Adjusting the biaxial strain in the (001) plane to set the density of TiWSi2 (Pmm2)

The task here is to find the biaxial strain in the (001) plane at which the density of TiWSi2 (Pmm2) comes to 8.06 g/cm³, within 0.01 g/cm³. We answer it by calculation with r2SCAN in VASP. For this question the available settings are -1, 0, +1 and +2 %, and the answer must be drawn from among them.

Starting at 0 %, we find 8.21 g/cm³.

The value so far is too high. Since stretching a crystal usually lowers its density, the next setting lies on the side that corrects this, and it is +1 %. It gives 8.14 g/cm³.

A straight line through the last two points meets the target at about +2.1 %. The nearest available setting, +2 %, yields 8.06 g/cm³.

That is within the tolerance, and the search stops here.